Which biaxial strain in the (001) plane brings the density of states near the Fermi level of LaCo2Ge2 (I4/mmm) to 0.71 states/eV per atom, within 0.01 states/eV per atom? Calculations with PBE in VASP 6.6.1 can answer this. It should be said that the calculations are restricted to -2.25, -1.5, -0.75 and 0 %.

At 0 %, the calculation gives 0.92 states/eV per atom. Since the starting point was an extreme setting and the result was too high, the search can only move in one direction. The next candidate is -1.5 %, and it yields 0.77 states/eV per atom.

Drawing a straight line through the two most recent points puts the target near -2.10 %, so the next run is at -2.25 %, the closest setting available, and it yields 0.71 states/eV per atom. This lies within the tolerance, so the search ends here.